### Finding a crystal with a given electron affinity among films with (11-20) faces

We look for a crystal with an electron affinity of 3.17 eV, allowing 0.06 eV. There are 8 candidates, all films with (11-20) faces. The calculations use RPBE in SIESTA, one candidate at a time. The crystal structures were relaxed beforehand with a different method, PBEsol. Each candidate has a known band gap from earlier calculations. See the table.

```
candidate          crystal structure   film  band gap (eV)
Al5AsP2N2(11-20)                 R3m  7.1 Å          1.381
ScGaInN3(11-20)                 P3m1  9.5 Å          0.196
GaInAs2(11-20)                   R3m  4.2 Å          1.774
MgZn3S4(11-20)                  P3m1  3.8 Å          3.782
Y2AlInN4(11-20)                 P3m1  7.2 Å          1.400
ZnSnN2(11-20)                   P3m1  6.8 Å          0.248
Li2AlAuAs2(11-20)                R3m  4.3 Å          1.873
Mg5TeS4(11-20)                  R-3m  7.5 Å          1.246
```

Earlier results for films with (11-20) faces help here. In these, the electron affinity is mostly smaller when the band gap is larger.

Start with ScGaInN3(11-20). The result is 3.94 eV. Above the target. The next candidate, Mg5TeS4(11-20), has a larger band gap of 1.246 eV. It gives 3.16 eV. So this is the crystal we wanted. It meets 3.17 eV.